**Finding a crystal with a target band gap among crystals that contain indium**

Which of 12 crystals that contain indium has a band gap of 0.8 eV, within 0.1 eV? The band gap is computed one candidate at a time with r2SCAN in VASP. The structures were relaxed with PBE beforehand.

Known mean atomic mass of each candidate:

| candidate | mean atomic mass (u) |
|---|---|
| InAlN2 (Pmn2_1) | 42.5 |
| Sc3GaIn2N6 (C2) | 43.2 |
| BeInP (P4/nmm) | 51.6 |
| InTl2SbS4 (P-42c) | 96.7 |
| InCdS2Br (C2/m) | 74.3 |
| ScInN2 (P4/mmm) | 46.9 |
| Ga3InO6 (R3) | 42.0 |
| HfIn2CdO6 (P-6m2) | 61.7 |
| MnAlInCu (P4mm) | 65.1 |
| Al3In3WO12 (R3) | 42.2 |
| AlIn2P3 (P-3m1) | 58.3 |
| GaInSb2 (R3m) | 107.0 |

Earlier results for crystals that contain indium show that a higher mean atomic mass mostly goes with a smaller band gap, which guides the choice here. AlIn2P3 goes first and gives a band gap of 0.0 eV. Too low. A lower mean atomic mass should help, so the next candidate is Sc3GaIn2N6, with a mean atomic mass of 43.2 u. It gives 2.3 eV. A linear estimate from the last two points gives a mean atomic mass of about 53.0 u. BeInP (51.6 u) is nearest and gives 0.0 eV. By a linear estimate the target needs a mean atomic mass of about 48.7 u. I ran ScInN2 (46.9 u), the nearest remaining, and got 0.9 eV. ScInN2 does it, with 0.9 eV against the target of 0.8 eV. Total: four runs.